Sought is the one among 10 crystals of three elements whose minimum direct gap equals 2.097 eV within 0.100 eV. Each candidate is calculated in turn with PBEsol using VASP 6.6.1. Already available for all candidates is the mean atomic mass, listed here.

| candidate | mean atomic mass (u) |
|---|---|
| MgCdO2 (Pmmn) | 42.18 |
| Ge2OF2 (P4_2/nmc) | 39.85 |
| Al5GaSb6 (Pm) | 77.93 |
| CdTiO3 (Imma) | 41.65 |
| NaMgBi (P4/nmm) | 85.42 |
| Zn3BeO4 (I-42m) | 33.64 |
| BPO4 (P1) | 17.63 |
| MgZn3O4 (R3m) | 35.56 |
| YGaO3 (R32) | 41.33 |
| MgZn5S6 (P3m1) | 45.30 |

Among crystals of three elements, a higher mean atomic mass has mostly gone with a smaller minimum direct gap in earlier results, and the search uses this as a guide.

A first calculation, for BPO4, yields a minimum direct gap of 5.526 eV.

For MgZn5S6, chosen for its higher mean atomic mass of 45.30 u after a result that was too high, the calculation gives 2.151 eV.

With this crystal found, the search is complete after two runs.